Choosing a crystal with a set density from a group of crystals of two elements

The question was which of 13 crystals of two elements would reach a density of 7.9 g/cm³, to within 0.3 g/cm³. To answer it, the density was calculated for one candidate after another with PBEsol+D4, using VASP. For all candidates, the mean atomic mass was already available, as shown in the table.

```
candidate	mean atomic mass (u)
GaAs (wurtzite)	72.3
Ta4O (P4/mmm)	148.0
BN (R3m)	12.4
TaSe2 (CdI2 type)	113.0
Cu3Au (Cu3Au type)	96.9
PbSe (rock salt)	143.1
SrO (rock salt)	51.8
BAs (P4/mmm)	42.9
NiO (rock salt)	37.3
BiS (CsCl type)	120.5
MnSb (NiAs type)	88.3
PbS (CsCl type)	119.6
ZnCu (CsCl type)	64.5
```

Since earlier results for crystals of two elements mostly paired a higher mean atomic mass with a higher density, this was used to decide which candidate to try.

The search began with SrO. Its density came out as 5.1 g/cm³. Since the result was below the target, I moved to a higher mean atomic mass and took MnSb (88.3 u). This gave 8.1 g/cm³. Since this was close enough to 7.9 g/cm³, this crystal was the one looked for and the search ended after two runs.